**A prescribed strain normal to the plane for ZrSiS (P4/nmm) and the biaxial strain in the (001) plane required to reach it**

It is asked at which biaxial strain in the (001) plane the strain normal to the plane of ZrSiS (P4/nmm) reaches -0.75 %, within 0.07 %. The question is answered by calculations with LDA in GPAW 26.7.0. The settings open to calculation are restricted to -1, -0.5, +0.5 and +1 %.

The first run, at -1 %, gives 0.70 %. Because the current result is too high and a crystal that is stretched in a plane usually gets thinner across it, the search proceeds to -0.5 %. The value found there is 0.35 %. If the last two runs are joined by a straight line, the target is reached at about +1.07 %. The nearest setting that can be used is +1 %, where the value is -0.74 %. This value lies within the tolerance of the target, so the search is concluded after three runs.